### A target bulk modulus and where to find it among crystals of space group Pm-3m

The goal is a bulk modulus of 76 GPa, within 5 GPa, found among 13 crystals of space group Pm-3m. The bulk modulus of each candidate is calculated in turn with WC in SIESTA.

For reference, the table below gives the mean nearest-neighbour distance of the candidates, taken from earlier calculations.

\begin{tabular}{lr}
\hline
candidate & mean nearest-neighbour distance (Å) \\
\hline
Sr3PbO4 & 2.573 \\
SrPb3O4 & 2.593 \\
Sr3PbO & 2.773 \\
LaSc3B & 2.603 \\
Mg8SiGe3 & 2.760 \\
Na3SI & 2.861 \\
Sc3TiN4 & 2.201 \\
As & 2.730 \\
Sr3SnO & 2.756 \\
Li8Se3S & 2.538 \\
Mg8Si3Ge & 2.755 \\
YIn3N4 & 2.373 \\
Pb4Se3S & 3.050 \\
\hline
\end{tabular}

Earlier results for crystals of space group Pm-3m show that those with a larger mean nearest-neighbour distance mostly have a lower bulk modulus. We use this to choose the next candidate.

We start with Sr3PbO4 and get 98 GPa. That is above the target. A crystal with a larger mean nearest-neighbour distance should help, so LaSc3B (2.603 Å) is next, giving 66 GPa. Since the result is too low, we turn to SrPb3O4, which has a smaller mean nearest-neighbour distance (2.593 Å). It gives 96 GPa. The search stops here without a match. Going by the results so far and the rule behind the search, the crystal we want should have a mean nearest-neighbour distance between 2.593 Å and 2.603 Å, but none of the untried candidates falls in that range. The closest result was for LaSc3B, at 66 GPa.